We look for the strain along [0001] under uniaxial stress at which ZnS (wurtzite) has a band gap of 2.39 eV, within 0.01 eV, and run LDA calculations in SIESTA 5.4.2 to find it. The data set contains runs at 0, +0.8, +1.6 and +2.4 % only.

At 0 %, the first calculation yields 2.45 eV. A value that is too high at the outermost setting leaves only one direction open. The search therefore tries +1.6 % next and obtains 2.33 eV. From a linear estimate through the last two points, the target lies near +0.80 %. We take +0.8 %, the nearest setting, and get 2.39 eV. The result is close enough to the target, and no further run is needed.